Using PBEsol in the unnamed code, runs at several settings of the share of Si replaced by Ge are made until the density of SiO2 (P4_32_12) lies within 0.08 g/cm³ of 3.12 g/cm³. The available settings are limited to 0, 25, 50, 75 and 100 %.

We start at 75 %, which gives 3.51 g/cm³.

This exceeds the target. A second run at 25 % is needed to find the direction, and it gives 2.68 g/cm³.

A straight line through the two latest runs meets the target at roughly 52 %. The next run is therefore at 50 %, the nearest available setting, giving 3.13 g/cm³.

This run is within the tolerance, and the search concludes after three runs.